The question here is at which shear strain between [100] and [001] the mean nearest-neighbour distance of GeO2 (rutile) reaches 1.8628 Å, within 0.0030 Å. We'll answer it with rigid-ion Morse calculations in LAMMPS. The runs are limited to 0, +2.25, +4.5 and +6.75 %, with nothing in between.

Starting at 0 %, we get 1.8961 Å.

Too high on the first try, and that was at the end of the range, so there is nothing further in that direction. We go to +2.25 %, which comes out at 1.8783 Å.

From a straight line through the last two runs, the target should be around +4.2 %. We run at +4.5 %, the nearest available setting, and get 1.8613 Å.

That's within the tolerance of the target, so we can stop here.

Putting all of those runs in one place, in order, gives the following table.

```
strain (%),mean nearest-neighbour distance (Å)
0,1.8961
2.25,1.8783
4.5,1.8613
```